Determination of the share of Sb replaced by P at which InAlSb2 (R3m) attains a given lattice parameter a

For InAlSb2 (R3m), the lattice parameter a depends on the share of Sb replaced by P. The aim is to find the setting that gives 7.1020 Å within a tolerance of 0.0400 Å, and PET-OMat-S+D3(BJ) calculations in UPET 0.3.1 are used for this. Calculations can be carried out at the following settings only: 0, 16.7, 50, 83.3 and 100 %.

The search is begun at 0 %, where 7.7741 Å is found. The value from the first run, made at a limiting setting, is too high. The search is thus confined to one side, and 16.7 % is tried next, giving 7.6335 Å. A straight line through the last two runs reaches the target at about 80 %. The nearest available setting is 83.3 %, which gives 7.0754 Å. Since this lies within the tolerance, no further run is needed.